**Finding the share of S replaced by Se that gives BaS2 (C2/c) the wanted lattice parameter a**

This part concerns BaS2 (C2/c). Using PBE calculations in VASP 6.6.1, I search for the share of S replaced by Se at which its lattice parameter a is 9.78 Å, give or take 0.02 Å. For this question I am limited to the settings 0, 25, 50, 75 and 100 %, and I cannot place runs between them.

At 50 % I get 9.52 Å. The value is below the target, and with a single point I cannot tell which way to move. I tried 25 % next and got 9.44 Å. Since the result moved away from the target, I reversed direction to 75 %. There the value is 9.67 Å. From a straight line through the two most recent points, the target should be near 99 %. Running at 100 %, the closest available setting, gives 9.77 Å. Since this is within the tolerance, no further runs were needed.